Selecting a crystal with a set ionisation energy from films that contain cadmium

Which of 9 films that contain cadmium has an ionisation energy of 6.09 eV, within 0.06 eV? Candidates are calculated one at a time with SCAN in VASP. Crystal structures come from a prior relaxation with r2SCAN. From earlier calculations, the candidates have the following values of band gap:

\begin{tabular}{lrrr}
\hline
candidate & crystal structure & film & band gap (eV) \\
\hline
Cd2HgTe2Se(11-20) & P3m1 & 6.8 Å & 1.2 \\
CdGeAs2(110) & I-42d & 8.6 Å & 0.7 \\
Cd2HgS3(11-20) & P3m1 & 4.1 Å & 2.0 \\
CdHgS2(11-20) & R3m & 4.1 Å & 1.9 \\
Cd2Sn3O8(110) & C2/m & 10.9 Å & 1.4 \\
ZnCdO2(11-20) & R3m & 6.9 Å & 1.1 \\
CdPb4Te4S(11-20) & R3m & 8.8 Å & 1.2 \\
Cd2TeSe(11-20) & P3m1 & 8.9 Å & 1.8 \\
MgCd2S3(010) & Imm2 & 18.4 Å & 2.3 \\
\hline
\end{tabular}

Earlier results for films that contain cadmium indicate that those with a larger band gap mostly have a higher ionisation energy, and the search uses this.

The first candidate is MgCd2S3(010), with an ionisation energy of 6.56 eV. The result lies above the target, so the search moves to a smaller band gap. CdHgS2(11-20), at 1.9 eV, gives 5.99 eV. The last two results give a linear estimate of about 2.0 eV for the band gap, so Cd2HgS3(11-20), at 2.0 eV, is next. It gives 6.05 eV. This is the crystal being looked for. The search ends after three runs.